# Tuning the band gap of Hf3GeO8 (P-4m2) by share of Hf replaced by Sn

For Hf3GeO8 (P-4m2), we seek the share of Hf replaced by Sn at which the band gap equals 4.6 eV within 0.1 eV, using PBEsol calculations in Quantum ESPRESSO. For reference, the available settings are 0, 33.3, 66.7 and 100 %, and no others.

A first run is made at 100 %. The result is 1.8 eV. Since the first run already used the outermost setting and fell short, only one side of the range is left to try. With 33.3 %, the value comes out at 4.0 eV. A linear estimate from the last two runs puts the target near 15 %. The closest setting that can be used is 0 %, and it gives 4.6 eV. After three runs, the answer is 0 %, where the value is 4.6 eV, in agreement with the target of 4.6 eV.